GeC (single layer): finding the share of Ge replaced by Sn that gives the wanted lattice parameter a

We want the lattice parameter a of GeC (single layer) to be 3.54 Å, give or take 0.02 Å. The setting we change is the share of Ge replaced by Sn. Each run is a SevenNet-0 calculation in SevenNet. Only a fixed set of settings can be run: 0, 25, 50, 75 and 100 %.

The first run, at 100 %, gives 3.63 Å. Since the first setting was at the end of the list and gave a value that is too high, the remaining settings all lie on one side. We take 50 %. The result is 3.47 Å. From the last two runs, a linear estimate puts the target at about 72 %. We take 75 %, the closest available. It gives 3.55 Å. That is within the tolerance, so the search stops here.